To find a band gap of 3.27 eV within 0.10 eV among 15 crystals that contain silicon, the candidates are calculated one by one with r2SCAN in VASP 6.6.1. Structural relaxation preceded these calculations and was performed with PBE.

The table below lists each candidate together with its mean atomic mass, which is known beforehand.

```
candidate            mean atomic mass (u)
CdSiGeSnO7 (P1)                     40.35
Ni3PdSi4 (Pm)                       49.35
LaYAl2Si2 (Imm2)                    56.32
SiCO4 (P2_1)                        17.35
ZrSiO4 (P-42_1m)                    30.55
Ta3Co2NiSi3 (P3m1)                  89.30
Zr3Si3N8 (P-6)                      33.57
SiGe3Pb4C8 (I-4m2)                  73.18
Sc2Ta2Al3GaSi4 (C2)                 59.57
SiO2 (fluorite)                     20.03
HfTiSi4 (F222)                      56.45
Si3Ge3N8 (P-6)                      29.59
SiGe7 (P3m1)                        67.06
SiGe2 (Pnnm)                        57.78
Mn3Si (Fm-3m)                       48.22
```

Within crystals that contain silicon, earlier results link a higher mean atomic mass to a smaller value of band gap in most cases. The candidates are chosen accordingly. Starting with CdSiGeSnO7, the band gap is found to be 2.70 eV. This result is too low, so the next candidate has a lower mean atomic mass: Zr3Si3N8, with 33.57 u. It gives 2.50 eV. The result for Zr3Si3N8 moved away from the target, against the rule of thumb, so the mean atomic mass does not account for everything. The search continues. To raise the value, the next candidate is Si3Ge3N8, with a lower mean atomic mass of 29.59 u. Its result is 3.55 eV. This result is too high, so the next candidate has a higher mean atomic mass: ZrSiO4, with 30.55 u. It gives 3.23 eV. With this result the search for a crystal matching 3.27 eV is complete.